For 16 crystals that contain indium, the Debye temperature is computed candidate by candidate with PET-MAD-S 1.6 in UPET 0.3.1 until one reaches 300 K within 10 K. From earlier calculations, the candidates have the following volumes per atom:

```
candidate,structure,volume per atom (Å³)
Al2In3Sb4P,R3m,30.7
GaIn2Se3,Immm,23.9
AlIn5SbAs3N2,P1,23.3
InN,zinc blende,15.6
Mg2InAgSe4,I-42m,27.1
Al2In3Sb2P3,Cm,26.8
ScInO3,P6_3/mmc,12.8
GaIn6As5N2,R3m,23.6
Y2GaIn2As,Amm2,23.3
In5AgAu4,Pm,22.1
YSc2In3N6,P3m1,12.4
GaInTlSb3,Imm2,33.7
SrInN,P4_2/mmc,21.5
LiInSe2,P3m1,26.3
LuGaIn2,P4/mmm,21.7
Mg5AlIn,C2/m,22.0
```

Among crystals that contain indium, previous calculations indicate that those with a larger volume per atom mostly have a lower Debye temperature, which is used to select the next candidate.

For YSc2In3N6, the first candidate, the calculated Debye temperature is 575 K.

This is above the target, so the next candidate has a larger volume per atom: LiInSe2, with a volume per atom of 26.3 Å³. It gives 194 K.

Assuming a straight line through the last two results, the target lies at a volume per atom of about 22.4 Å³. In5AgAu4 (22.1 Å³) is closest and yields 123 K.

In5AgAu4 departs from the assumed trend, so factors other than volume per atom also contribute. The search continues. Being below the target, the result points to a smaller volume per atom. For ScInO3 (volume per atom 12.8 Å³), the calculation gave 488 K.

From a linear fit to the last two results, the target corresponds to a volume per atom near 17.6 Å³. InN, at 15.6 Å³, is calculated next: 372 K.

The next candidate, SrInN, has a larger volume per atom of 21.5 Å³, chosen because the last result was too high. Its result is 299 K.

The crystal therefore matches the target of 300 K within tolerance, after six runs.